The task is to find the share of Mg replaced by Cd at which MgCN2 (R-3m) has a lattice parameter c of 5.077 Å, within 0.009 Å. I use PBEsol in VASP 6.6.1 for the calculations. Keep in mind that the calculations cover just 0, 33.3, 66.7 and 100 %. Values in between were not computed.

The first calculation is at 66.7 %. It gives 5.195 Å. This is too high, and one run does not tell me which way to go. So I make a second run at 100 %, which gives 5.258 Å. Drawing a straight line through the last two results, I expect the target near 4 %. I run the closest available setting, 0 %, and get 5.079 Å. That is close enough to 5.077 Å, and the search ends.